The question is at which pressure the mean nearest-neighbour distance of La2ZnNiSb4 (P-4m2) comes to 2.84 Å to within 0.01 Å. It is answered by calculations with PBEsol in Quantum ESPRESSO 7.5. The protocol allows calculations at 0, 2, 4 and 8 GPa and at no intermediate or further settings.

At 0 GPa the first result is 2.90 Å. The current result is too high. It is known that pressure usually brings the atoms closer together, so the search moves to 2 GPa, where the value is 2.88 Å. Not far enough yet. The next setting, 8 GPa, lies further in the same direction and returns 2.83 Å. That lies within the tolerance, and no further runs are needed.